For ZnBeO2 (P3m1), the biaxial strain in the (0001) plane is sought at which the band gap equals 4.657 eV within a tolerance of 0.007 eV. The calculations are done with PBE0@PBE in GPAW. The structures entering these calculations were taken from an earlier relaxation with PBE. Calculations can be carried out only at the following settings: -1.5, -0.75, 0, +0.75 and +1.5 %.

Starting at 0 %, the calculation gives 4.694 eV.

The value is too high, and with only one run the direction is undetermined. The second run, at +1.5 %, gives 4.748 eV.

The straight line through the two most recent results meets the target at roughly -1.03 %. At -0.75 %, the nearest setting available, the result is 4.657 eV.

This result is acceptable within the tolerance, which ends the search.